The aim is a crystal with an ionisation energy of 5.222 eV, within 0.100 eV, chosen from 12 films with (100) faces. Candidates are calculated one by one with MS2 in VASP. These values rest on structures that had already been relaxed, using PBEsol rather than the present method.

For each candidate the band gap is already available from earlier calculations. I list them here.

```
candidate       crystal structure                    film  band gap (eV)
Si2Ge(100)                   C2/m        17.5 Å, H-capped           1.18
TaNO(100)                    C2/m                   6.2 Å           2.54
In2SeS(100)                Pmn2_1                   8.1 Å           1.18
Zr3S2O4(100)                    –   8 Å, S at the surface           1.70
Bi2Se3(100)                  Pnma                  11.7 Å           1.14
K2HgO2(100)                I4/mmm                   7.8 Å           1.58
Zr3Se2O4(100)                   –  8 Å, Se at the surface           2.12
Al3In2As5(100)               Imm2                   6.2 Å           0.52
Al5As4P(100)                I-4m2                   8.0 Å           1.44
TeSe(100)                      C2                  16.7 Å           0.28
HfO2(100)                P4_2/nmc                   7.1 Å           4.03
ZrO2(100)                       –   8 Å, O at the surface           3.91
```

Earlier results tell me that, for films with (100) faces, the ionisation energy mostly follows the band gap. This guides which candidate I try next. Starting with In2SeS(100), I get 5.552 eV. That is too high, so I turn to a crystal with a smaller band gap: Bi2Se3(100), at 1.14 eV. It gives 5.387 eV. Too high, then. I move to Al3In2As5(100), whose band gap is smaller at 0.52 eV, and get 5.375 eV. The result is too high. The next candidate should have a smaller band gap, so I take TeSe(100), with 0.28 eV, and obtain 5.207 eV. The result for TeSe(100) is 5.207 eV, which meets the target of 5.222 eV after four runs.